Take C (diamond). We change its thickness of a hydrogen-capped film with (110) faces until the band gap is 1.97 eV, within 0.01 eV. The calculations are PBE+D3(BJ), done in VASP. One point on the geometry. The structures come from an earlier relaxation with PBEsol. Nothing between the listed points is computed. The available settings are 3.8, 10.1, 16.4 and 22.7 Å.

At 3.8 Å, the first run gives 2.73 eV. With the extreme setting yielding an excessive value in the first run, the remaining candidates all lie on a single side. The subsequent calculation at 10.1 Å returns 2.07 eV. We moved toward the target but stopped short. The next run is at 16.4 Å, further on. That gives 1.98 eV. That result falls inside the tolerance. The search ends here, with three runs in total.